Selection of crystals that contain magnesium by minimum direct gap

Which of 12 crystals that contain magnesium has a minimum direct gap of 4.711 eV, within 0.100 eV? The minimum direct gap is calculated for one candidate at a time with BEEF-vdW in VASP. Earlier calculations give the following volumes per atom for the candidates.

```
candidate      structure  volume per atom (Å³)
MgBeSi2As4           I-4                  21.8
MgSnPbTe3           P3m1                  32.6
MgCd5S6               Cm                  26.0
MgZn3C4N8           R-3m                  11.2
MgO            rock salt                   9.7
MgS             P4_2/mnm                  24.1
MgCdGe2P4            I-4                  23.0
Mg2C        antifluorite                  13.6
Mg2C3               Pnnm                  12.8
Mg2AlAgSe4         I-42m                  26.5
MgO                  R3m                  12.3
SrMg2As2           P-3m1                  25.7
```

For crystals that contain magnesium, earlier results indicate that the minimum direct gap mostly falls as the volume per atom rises: a larger volume per atom usually means a smaller minimum direct gap. This informs the selection.

The first calculation, of Mg2C3, yields 2.719 eV.

To raise the result, MgO (rock salt), with a smaller volume per atom of 9.7 Å³, is calculated next: 4.644 eV.

This crystal is therefore the one sought, and the search ends.